At which strain along a shortest lattice vector under uniaxial stress does the minimum direct gap of WTeSe (single layer) reach 1.42 eV, within 0.01 eV? I answer this with LDA calculations in GPAW. Available settings: 0, +0.75, +1.5 and +2.25 %. Calculations at other settings are not possible.

I start at 0 % and obtain 1.55 eV. My first run used the setting at one end of the range, and its result came out too high. That leaves only settings on one side, so I ran +1.5 % next, which gives 1.47 eV.

Drawing a straight line through the last two results puts the target near +2.44 %. At +2.25 %, the nearest setting, I obtain 1.42 eV. The value is close enough to 1.42 eV, so I end the search after three runs.